At which pressure does InBN2 (R3) have a density of 5.7 g/cm³? We accept a deviation of 0.1 g/cm³. The calculations use PBE+D3(BJ) in VASP. Pick the setting from this list: 0, 2.5, 5 and 10 GPa. Other values cannot be run.

The search starts at 0 GPa, with a result of 5.1 g/cm³. With 5 GPa we get 5.5 g/cm³. We chose this setting because the last value was too low and pressure raises the density. We keep going in the same direction. At 10 GPa we get 5.7 g/cm³. The result at 10 GPa is 5.7 g/cm³. This is close enough to 5.7 g/cm³, so we stop here.

For reference, the table below lists the runs in the order in which they were carried out.

| pressure (GPa) | density (g/cm³) |
|---|---|
| 0 | 5.1 |
| 5 | 5.5 |
| 10 | 5.7 |